The aim is to find the biaxial strain in the (001) plane at which the volume per atom of TiN (rock salt) reaches 9.32 Å³, within 0.01 Å³. Calculations with GFN1-xTB in tblite are used to answer this. At settings other than 0, +0.75, +1.5 and +2.25 %, no runs could be done.

We start at 0 %, which gives 9.17 Å³.

Up to this point the value was too low. It is known that stretching a crystal usually gives it more volume, so the search moved to +0.75 % and obtained 9.24 Å³.

From a straight line through the last two runs, the target should be reached near +1.61 %. The run at +1.5 %, the nearest available setting, gives 9.32 Å³.

This result, 9.32 Å³ at +1.5 %, lies close enough to 9.32 Å³, and the search stops here.

The following table gives every run from this section in the order of calculation.

```
strain (%),volume per atom (Å³)
0,9.17
0.75,9.24
1.5,9.32
```